**Finding the thickness of a hydrogen-capped film with (10-10) faces that gives SiC (wurtzite) a chosen minimum direct gap**

Using PBEsol in CP2K, we search for the thickness of a hydrogen-capped film with (10-10) faces at which the minimum direct gap of SiC (wurtzite) comes to 3.04 eV, allowing a deviation of 0.03 eV. Before these calculations, we relax the crystal structures with LDA. The setting must come from the list 5.3, 8, 10.6 and 13.3 Å, as these are the only values at which a run is possible.

We begin at 8 Å and obtain 3.22 eV. Too high a value and only one run leave the direction open. A second calculation at 13.3 Å returns 2.98 eV. With the target enclosed by the runs at 8 Å and 13.3 Å, we choose 10.6 Å in between. It yields 3.06 eV. The result is close enough to the target of 3.04 eV, so no further run is needed.